Tuning the lattice parameter a of AlGa2N3 (P3m1) through the pressure

The aim of this part of the work was to locate the pressure for which the lattice parameter a of AlGa2N3 (P3m1) equals 3.1419 Å within a tolerance of 0.0030 Å. The calculations were carried out with PBEsol in VASP. Since runs are possible only at 0, 3, 6, 9 and 12 GPa, the answer is restricted to these values.

We began at 0 GPa, where the calculation yields 3.1584 Å. It is known that pressure usually shortens the lattice parameters. As the current result was too high, this pointed to 3 GPa as the next setting, and the run there gave 3.1429 Å. This value lies within the tolerance, so the search was complete after two runs.